At which share of Rh replaced by Ag does the entropy at 298 K of ScRh (CsCl type) reach 34 J/(K·mol of atoms), within 1 J/(K·mol of atoms)? Answered by PBEsol calculations in VASP. Only 0, 25, 50, 75 and 100 % are available as settings.

First run at 100 %: 42 J/(K·mol of atoms).

Since the first run already sat at an end of the range and came out too high, the search can only move the other way. 50 % gives 37 J/(K·mol of atoms).

A straight line through the last two runs reaches the target near 20 %. The nearest available setting is 25 %, which gives 34 J/(K·mol of atoms).

That meets the target of 34 J/(K·mol of atoms) within tolerance after three runs. Search complete.